## Finding the share of Ag replaced by Cd that gives Ag2Pt3 (C2/m) a chosen density of states near the Fermi level

For Ag2Pt3 (C2/m), a density of states near the Fermi level of 0.68 states/eV per atom is targeted, with a tolerance of 0.01 states/eV per atom. The share of Ag replaced by Cd is varied, and each setting is calculated with r2SCAN in VASP 6.6.1. Runs could be carried out at 0, 8.33, 12.5 and 25 % and at no other setting.

The initial setting is 8.33 %. It gives 0.77 states/eV per atom. The value exceeds the target. A second setting, 0 %, is tried to see how the result responds. It gives 0.80 states/eV per atom. The change led away from the target. Reversing direction, the next run is at 12.5 %. It gives 0.74 states/eV per atom. Following a straight line through the two latest results, the target should lie near 25.0 %. The run is made at 25 % and yields 0.68 states/eV per atom. This value is within the tolerance. The search ends after four runs.